### Screening of crystals of space group R3 that contain sulfur for a given elastic constant C11

Candidates are taken from 8 crystals of space group R3 that contain sulfur and calculated one by one with UPET at the PET-OMat-S+D3(BJ) level, until one has an elastic constant C11 within 1.00 GPa of 138.89 GPa. Earlier calculations give the following mean nearest-neighbour distance for each candidate.

| candidate | mean nearest-neighbour distance (Å) |
|---|---|
| Sn3Se5S | 2.6725 |
| AlGa2InS6 | 2.3993 |
| AlGaIn2S6 | 2.4184 |
| AlIn3S6 | 2.4647 |
| Hf3SeS5 | 2.5485 |
| Li2ZrSO6 | 1.7739 |
| Sn3SeS5 | 2.5932 |
| Sn3Se4S2 | 2.6561 |

In earlier results for crystals of space group R3 that contain sulfur, mean nearest-neighbour distance and elastic constant C11 mostly move in opposite directions: a larger mean nearest-neighbour distance means a lower elastic constant C11. This informs which candidate is tried.

The first candidate is Sn3Se4S2. Its elastic constant C11 is 110.05 GPa.

Too low. Next candidate with a smaller mean nearest-neighbour distance: AlIn3S6 (2.4647 Å), result 134.22 GPa.

A straight line through the last two results puts the target at a mean nearest-neighbour distance of about 2.4277 Å. Of the candidates left, AlGaIn2S6 comes nearest, at 2.4184 Å, and it gives 139.27 GPa.

The crystal sought has been found, after three runs.